The task is to find which of 12 cadmium-doped crystals has a change in volume per atom of 2.8 %, within 0.1 %. The change in volume per atom is calculated for one candidate at a time, with r2SCAN in VASP 6.6.1. We begin from the distances to the site's neighbours obtained in earlier calculations, shown for each candidate in the table that follows.

```
candidate   crystal structure                      defect  mean distance to neighbours (Å)
MgZnAg6                P4/mmm  Cd-doped, cell of 32 atoms                           2.9274
Ca2Cu6P5               I4/mmm  Cd-doped, cell of 26 atoms                           3.0290
MgHfB4                   Pmmm  Cd-doped, cell of 24 atoms                           2.5680
TiAl6W                   C2/m  Cd-doped, cell of 24 atoms                           2.8317
Sc2AlInN4                Pmm2  Cd-doped, cell of 32 atoms                           2.3849
In7Pt3                  Im-3m  Cd-doped, cell of 40 atoms                           2.8362
LiAuSn2                 P-3m1  Cd-doped, cell of 36 atoms                           2.9913
AlGa3Sb4                P-43m  Cd-doped, cell of 32 atoms                           2.7677
MgAg                CsCl type  Cd-doped, cell of 32 atoms                           2.8912
AlGaIn4Sb6                 Pm  Cd-doped, cell of 24 atoms                           2.7945
CaSi2                    R-3m  Cd-doped, cell of 24 atoms                           3.0047
AlGaAsP                   R3m  Cd-doped, cell of 28 atoms                           2.5682
```

To decide which candidate to try, we rely on earlier results for cadmium-doped crystals, in which those with a larger distance to the site's neighbours mostly have a smaller change in volume per atom. The first candidate is Cd-doped CaSi2, whose change in volume per atom comes out at -0.7 %. The result is too low, so we pick Cd-doped Sc2AlInN4, which has a smaller distance to the site's neighbours of 2.3849 Å. Its calculation gives 2.8 %. The search is thus finished after two runs, since this crystal is the one we set out to find.